Strain normal to the plane of CoRuMo2Si2 (Pmmm) as a function of biaxial strain in the (001) plane

At what biaxial strain in the (001) plane does the strain normal to the plane of CoRuMo2Si2 (Pmmm) come to -1.077 %, to within 0.200 %? I looked for it with PBE, run in Quantum ESPRESSO. The settings available to me are -2.4, -1.2, +1.2 and +2.4 %, and nothing in between.

I started at -1.2 %. That gives 1.285 %. Right now the value is too high. Since a crystal that is stretched in a plane usually gets thinner across it, I moved to +1.2 %. The value there is -1.185 %. That is close enough to the target of -1.077 %, and I stopped there.